We want to find the biaxial strain in the (0001) plane that brings the density of ZnO (wurtzite) to 5.829 g/cm³, give or take 0.010 g/cm³, using LDA in VASP. Runs can be done at 0, +1.5, +3 and +4.5 %, but not at any setting in between or beyond.

The first run, at +3 %, gives 5.758 g/cm³. The value we have is too low, and we know that stretching a crystal usually lowers its density. That points us to +1.5 %. This run gives 5.825 g/cm³. This result is close enough, so no further runs are needed.